Task: set the pressure so that the volume per atom of VPb2BiO6 (P4/mmm) is 14.008 Å³, within 0.060 Å³. Method: PBEsol. Program: the unnamed code. The available settings are 0, 3, 6 and 12 GPa. No other setting can be run.

Start at 12 GPa. The run gives 12.882 Å³. Result so far: too low. From physics, pressure lowers the volume per atom. The search therefore continues with 3 GPa, which gives 13.702 Å³. A linear estimate from the last two runs gives about −0.4 GPa. The run is made at 0 GPa, the nearest setting. Result: 14.026 Å³. The result is close enough to the target. No further run is needed.